Which pressure gives PdPt5SiGe2 (Amm2) the wanted volume per atom

For PdPt5SiGe2 (Amm2), the pressure is sought that brings the volume per atom to 14.62 Å³, within 0.03 Å³, using PBEsol calculations in VASP 6.6.1. No setting other than 0, 3, 6 and 9 GPa can be run.

At 0 GPa, the first run yields 14.83 Å³. The value so far is too high. Since pressure lowers the volume per atom, the next run uses 6 GPa, which gives 14.45 Å³. A straight line through the two latest results meets the target near 3.3 GPa, so the next run uses 3 GPa and gives 14.63 Å³. This is within the tolerance, so the search ends.

All runs described above are listed below in the order they were made.

```
pressure (GPa)  volume per atom (Å³)
0                              14.83
6                              14.45
3                              14.63
```